We search for the share of Pb replaced by Sn that brings the density of Pb4SeS3 (Pm-3m) to 6.704 g/cm³ within 0.100 g/cm³, using PET-MAD-S 1.6 in UPET. Runs are available at 0, 25, 50, 75 and 100 % and at no other setting.

The search begins at 25 %, which gives 7.031 g/cm³.
This is too high, and one run does not show which way to go, so we try 50 % next. It gives 6.473 g/cm³.
Between 25 % and 50 %, two adjacent settings, the result passes through 6.704 g/cm³. Neither setting comes within the tolerance, and the search ends here. 50 % lies closest with 6.473 g/cm³. A straight line through both results meets the target at about 40 %.